Target: volume per atom of Li2O (antifluorite) equal to 7.5 Å³, tolerance 0.1 Å³. Variable: pressure. Method: PBEsol. Program: Quantum ESPRESSO 7.5. Runs are available only at the following settings: 0, 3, 6 and 9 GPa.

At 0 GPa, the calculated value is 8.0 Å³. The current result is too high. It is known that pressure lowers the volume per atom. Accordingly, 6 GPa is chosen next. Result: 7.5 Å³. This value lies within the tolerance around the target of 7.5 Å³, so the search stops here.